### Comparing crystals of space group Cmmm that contain oxygen against a target effective electron mass

Among 8 crystals of space group Cmmm that contain oxygen, we look for one with an effective electron mass of 0.629 mₑ, within 0.080 mₑ, calculating each candidate separately with vdW-DF-cx in SIESTA 5.4.2.

Earlier calculations give the minimum direct gap for every candidate, as shown in the table.

\begin{tabular}{lr}
\hline
candidate & minimum direct gap (eV) \\
\hline
HfSiO4 & 1.8 \\
LiLa4CuO8 & 0.7 \\
LiLa4AuO8 & 1.6 \\
SiGeO4 & 2.5 \\
BiSbO4 & 1.5 \\
LiLa4AgO8 & 1.0 \\
NbBiO4 & 1.5 \\
SnSiO4 & 1.5 \\
\hline
\end{tabular}

Within crystals of space group Cmmm that contain oxygen, those with a larger minimum direct gap have mostly shown a smaller effective electron mass in earlier results, and this guides the search.

The first candidate is LiLa4AgO8, and its effective electron mass comes out as 2.273 mₑ. To bring the value down, the search moves to a larger minimum direct gap. With 1.8 eV, HfSiO4 is chosen, and it gives 0.509 mₑ. A linear estimate from the last two results places the target near a minimum direct gap of 1.7 eV. The closest remaining candidate is LiLa4AuO8 (1.6 eV), which yields 0.579 mₑ. That matches the target of 0.629 mₑ, so this is the crystal that was sought.